Rh (fcc), volume per atom. Want 13.370 Å³, within 0.003 Å³. Will scan share of Rh replaced by Ru. PBEsol calculations in Quantum ESPRESSO. Settings are limited to 0, 25, 50, 75 and 100 %. Other values cannot be run.

Initial setting 75 %. Got 13.379 Å³. Too high. Probe at 25 % to find the direction. It gives 13.475 Å³.

Wrong direction. Next: 100 %, on the other side. It gives 13.362 Å³. There is no setting that works. 75 % gives a result on one side of 13.370 Å³, 100 % on the other. Both are outside the tolerance. We keep 100 %, with 13.362 Å³, as the closest. Between the two, a straight line reaches the target at about 88 %.